The task: among 12 point defects in crystals that contain antimony, find one whose change in volume per atom is -1.289 %, within 0.100 %. We run PBEsol in VASP for one crystal at a time.

From earlier calculations, each candidate has a known distance to the site's neighbours. The table collects them.

```
candidate    crystal structure                                                                 defect  mean distance to neighbours (Å)
InAlSb2                  P-4m2   Ga-doped, −2.25% biaxial strain in the (001) plane, cell of 32 atoms                             2.65
Al4GaSb5                   R3m                                             Si-doped, cell of 40 atoms                             2.46
Ga2SbP                    P3m1                                             Mg-doped, cell of 36 atoms                             2.60
BiSb3                      R3m                                             Sn-doped, cell of 28 atoms                             3.10
SrHfSb2Te2                Pmm2    P-doped, −0.75% biaxial strain in the (100) plane, cell of 24 atoms                             3.36
Cu2Sb                   P4/nmm                                             Fe-doped, cell of 24 atoms                             2.66
Cu4SbAs                   P4mm                                             Si-doped, cell of 24 atoms                             2.56
Al2In4SbAs5                 Cm                                             Ge-doped, cell of 24 atoms                             2.58
AlGa3SbAs3                Amm2                                             Pb-doped, cell of 32 atoms                             2.78
Al4SbAs3                    Cm  Ga-doped, +1.2% biaxial strain in the (10-10) plane, cell of 32 atoms                             2.55
Al3InSb3As                 R3m                                             Zn-doped, cell of 32 atoms                             2.59
FeSbO3                     R3c                                             Zn-doped, cell of 30 atoms                             2.07
```

Earlier results for point defects in crystals that contain antimony link the two properties: a larger distance to the site's neighbours mostly comes with a larger change in volume per atom. This holds for point defects in crystals that contain antimony, and we use it to guide the choice. Our first calculation is for Zn-doped FeSbO3. It gives -5.291 %. Too low. The next candidate should have a larger distance to the site's neighbours. We choose Pb-doped AlGa3SbAs3, whose distance to the site's neighbours is 2.78 Å, and get 2.655 %. From the last two results, a straight line points to a distance to the site's neighbours of roughly 2.43 Å. We take Si-doped Al4GaSb5, with 2.46 Å, as the closest. It gives -1.276 %. It meets the target within the tolerance. We have found our crystal.